## Selecting a candidate by minimum direct gap from crystals of space group Imma

To find which of 8 crystals of space group Imma reaches a minimum direct gap of 1.9 eV (within 0.1 eV), candidates were run one by one with LDA in GPAW. Structures used here had been relaxed beforehand with PBEsol.

Each candidate's mean atomic mass is available beforehand, as listed here.

```
candidate,mean atomic mass (u)
HfSnS4,70.9
CdTiO3,41.7
SnO2,50.2
MgAl2O4,20.3
ZnAlGaO4,32.3
MgAlGaO4,26.4
MgIn2O4,45.4
MgGa2O4,32.5
```

Earlier results for crystals of space group Imma show that those with a higher mean atomic mass mostly have a smaller minimum direct gap. This guides the choice of candidates.

1. Starting with MgIn2O4 gives a minimum direct gap of 1.3 eV.
2. Too low. Moving to a lower mean atomic mass, the next candidate is CdTiO3 (41.7 u), which gives 1.9 eV.

This is the crystal the search was looking for, so it ends here.